The mean nearest-neighbour distance of TaNbN2 (P321) was to be brought to 2.0712 Å, within 0.0005 Å, by choice of the strain along [1-100] under uniaxial stress. The runs used PBEsol in VASP. No runs were possible between or beyond the listed settings, which were -1.5, -0.75, 0, +0.75 and +1.5 %.

The first run, at 0 %, gave 2.0751 Å.

The next setting, −1.5 %, was chosen on the side indicated by the fact that stretching a crystal usually moves its atoms apart, as the value so far was too high. It gave 2.0672 Å.

A straight line through the last two runs reached the target at about −0.74 %. The nearest setting available, −0.75 %, gave 2.0710 Å.

This was close enough to 2.0712 Å, and the search was closed after three runs.